# Controlling the mean nearest-neighbour distance of PbTiO3 (cubic perovskite) with the pressure

Using CP2K with PBE, we search for the pressure at which the mean nearest-neighbour distance of PbTiO3 (cubic perovskite) equals 2.120 Å to within 0.003 Å. The settings open to us are limited to 0, 4, 8 and 16 GPa, so only these can be considered.

A first run at 0 GPa gives a value of 2.149 Å.

The result is too high. Physics helps with the next choice here: pressure usually brings the atoms closer together. Following this, we move to 4 GPa, which gives 2.134 Å.

Fitting a straight line to the last two points, we expect the target at roughly 7.7 GPa. The closest available choice, 8 GPa, yields 2.120 Å.

The run at 8 GPa gives 2.120 Å, close enough to 2.120 Å, and the search ends after three runs.